Finding a crystal with a chosen formation energy among crystals of space group I4/mmm

Which crystal should we pick? The candidates are 8 crystals of space group I4/mmm. The goal is a formation energy of −3.03 eV/atom, within 0.06 eV/atom. We compute the formation energy of each candidate separately, with r2SCAN in VASP. The table below lists the mean nearest-neighbour distance for each candidate. These values come from earlier calculations.

```
candidate      mean nearest-neighbour distance (Å)
SiO2                                         1.603
La2NiO4                                      2.129
BaSr2Sn4PbO12                                2.204
LiCu2P2                                      2.369
Ti2NbN3                                      2.110
Ba3In2O6                                     2.255
Sr2SiO4                                      2.031
ScAlTl2F8                                    2.041
```

For crystals of space group I4/mmm, past results show a trend. When the mean nearest-neighbour distance is larger, the formation energy is mostly higher as well. We let this guide the search.

Our first calculation is for Sr2SiO4. It gives −3.10 eV/atom. Since the value is too low, a crystal with a larger mean nearest-neighbour distance is chosen next. This is ScAlTl2F8, with 2.041 Å, and it gives −3.38 eV/atom. The value for ScAlTl2F8 went the wrong way. A rule of thumb is only a tendency. Clearly the mean nearest-neighbour distance is not the whole story. We keep searching. With the result below the target, the search moved to La2NiO4, whose mean nearest-neighbour distance is larger at 2.129 Å, and obtained −3.03 eV/atom. This crystal is the one we were looking for.